This section finds the biaxial strain in the (0001) plane at which ScInN2 (R-3m) has an in-plane stress of 4.33 GPa, within 0.80 GPa. The runs use PET-OMAD-S in UPET. The available runs are limited to -2, -1, +1 and +2 %.

A first run is made at -1 %. The result is -4.37 GPa.
So far the value is too low. It is known that more stretching needs more tensile stress. The search therefore moves to +2 %, which gives 7.85 GPa.
A straight line through the last two runs reaches the target at about +1.1 %. The nearest setting available is +1 %. It gives 3.98 GPa.
This meets the target of 4.33 GPa within the tolerance. The search is complete.

All runs described above are collected in the following table. They appear in the order of calculation.

```json
[
  {"strain (%)": -1, "in-plane stress (GPa)": -4.37},
  {"strain (%)": 2, "in-plane stress (GPa)": 7.85},
  {"strain (%)": 1, "in-plane stress (GPa)": 3.98}
]
```